## Locating the biaxial strain in the (001) plane at which HfTi2CrN4 (Pmmm) attains a given density

The aim here is to find the biaxial strain in the (001) plane for which HfTi2CrN4 (Pmmm) has a density of 7.92 g/cm³, within 0.02 g/cm³, using MACE-MPA-0 calculations in MACE 0.3.16. Runs are limited to -2, -1, 0, +1 and +2 %, and no intermediate settings are available.

At 0 %, the starting point, the result is 8.06 g/cm³. Physically, stretching a crystal usually lowers its density. As the value so far is too high, the next run was made with +2 %, which yields 7.86 g/cm³.

From the last two runs, a linear estimate puts the target at roughly +1.4 %. The run at +1 %, the nearest available setting, gives 7.96 g/cm³. The target of 7.92 g/cm³ falls between the results obtained for +1 % and +2 %, two adjacent settings, and both miss it by more than the tolerance. The search therefore ends with +1 % as the closest setting, at 7.96 g/cm³. A straight line through the two results reaches the target near +1.4 %.